Runs with PBE+D3(BJ) in VASP 6.6.1 are used to find the biaxial strain in the (0001) plane that brings the minimum direct gap of GeC (R-3m) to 1.870 eV, within 0.040 eV. The choice is limited to -1.2, 0, +1.2 and +2.4 %, since runs are possible only there.

The search starts at +2.4 %, which gives 1.066 eV. Too low at the end of the range: the first run leaves only one side to search. Running 0 % next gives 1.581 eV. The last two runs, joined by a straight line, point to about -1.3 %. At -1.2 %, the nearest available setting, the value is 1.852 eV. This is within the tolerance, so the search ends after three runs.